This search covers 13 crystals that contain titanium. The goal is a formation energy of -0.4086 eV/atom, within 0.0500 eV/atom. Each candidate is calculated in turn with r2SCAN+SOC in the unnamed code. The following values of the mean nearest-neighbour distance were calculated earlier. There is one per candidate.

| candidate | structure | mean nearest-neighbour distance (Å) |
|---|---|---|
| TiTa2NbN4 | Pmm2 | 2.201 |
| TiV2Si6 | C222 | 2.490 |
| Ti2Pb2P3Cl3 | P-6m2 | 2.633 |
| TiNb3N4 | Pmm2 | 2.180 |
| Ti2AlW | P4_2/mmc | 2.555 |
| Ti3Mo2 | R-3m | 2.642 |
| TiAl | P4/mmm | 2.814 |
| TiIn2 | I4/mmm | 2.952 |
| Ti2V2Si4As3P | I4mm | 2.529 |
| TiMoSi4 | P4/mmm | 2.615 |
| Ti2VGe6 | C222 | 2.624 |
| Ti3Cu2W | P4/mmm | 2.670 |
| TiNb2SiC4 | P3m1 | 1.997 |

Among crystals that contain titanium, a larger mean nearest-neighbour distance usually goes with a higher formation energy. The search uses this to pick the next candidate.

The first candidate is Ti3Mo2. Its formation energy comes out as -0.1102 eV/atom. The result is above the target. The next candidate should have a smaller mean nearest-neighbour distance. That is TiV2Si6, at 2.490 Å, which gives -0.4812 eV/atom. By a straight line through the last two results, the target lies near a mean nearest-neighbour distance of 2.520 Å. The next candidate is Ti2V2Si4As3P, with 2.529 Å. It gives -0.5615 eV/atom. The result for Ti2V2Si4As3P moved away from the target, against the rule of thumb. So the mean nearest-neighbour distance is not all that counts. The search goes on. Since the value is too low, we move to a larger mean nearest-neighbour distance. The candidate is TiMoSi4 (2.615 Å), which gives -0.4081 eV/atom. This matches the target of -0.4086 eV/atom within the tolerance. The search ends with this crystal.